The task: find the biaxial strain in the (001) plane that gives AlGaNiRu (P4mm) a density of 8.54 g/cm³, within 0.01 g/cm³. We use PBEsol in Quantum ESPRESSO 7.5. The available runs use -3, -2, -1 and 0 %, and nothing lies in between.

Starting at 0 %, we find 8.45 g/cm³. At this point the value is too low. The next run uses −1 %, because stretching a crystal usually lowers its density, and it gives 8.54 g/cm³. This meets the target of 8.54 g/cm³ within the tolerance, after two runs in total.